At which biaxial strain in the (001) plane does the band gap of HfGeN2O (Cc) reach 4.967 eV, within 0.006 eV? Runs with TASK in VASP 6.6.1 answer this. The crystal structures were relaxed beforehand with HSE06. The choice is limited to -1.5, -1, -0.5 and 0 %, since calculations are possible at these settings and at no others.

Starting at -1.5 %, the result is 5.089 eV. The first run used the setting at one end of the range, and its result was too high. Only settings on one side remain, so the next run used -0.5 %, which gave 5.012 eV. A straight line through the last two runs reaches the target at about +0.08 %. The nearest available setting, 0 %, gives 4.969 eV. That result is within the tolerance, and the search stops after three runs.

The following table gathers these runs in the order in which they were made.

```
strain (%)  band gap (eV)
-1.5                5.089
-0.5                5.012
0                   4.969
```